**Lattice parameter a of CsCl (CsCl type) as a function of pressure**

At which pressure does CsCl (CsCl type) attain a lattice parameter a of 4.006 Å, to within 0.006 Å? This was determined from PBEsol calculations performed with VASP. Calculations are available only at the following settings: 0, 0.5, 1, 1.5 and 2 GPa.

At 0 GPa, the calculation gives 4.071 Å. Because pressure usually shortens the lattice parameters, a value that is too high indicates on which side the target lies. The next run was therefore made at 1 GPa and yielded 4.007 Å. This lies within the tolerance of the target value, and the search therefore stops here.